Zn5Te3Se2 (R3m): setting the density with the biaxial strain in the (0001) plane

The question here is at which biaxial strain in the (0001) plane the density of Zn5Te3Se2 (R3m) reaches 5.52 g/cm³, within 0.01 g/cm³. We answer it with Stillinger-Weber calculations in LAMMPS 22 Jul 2025. The available settings are limited to -3.6, -2.4, -1.2 and 0 %.

We start at −2.4 % and get 5.67 g/cm³.

Our current value is too high, and stretching a crystal usually lowers its density. The search therefore moves to 0 %, which gives 5.52 g/cm³.

The result falls within the tolerance, so the search is finished after two runs.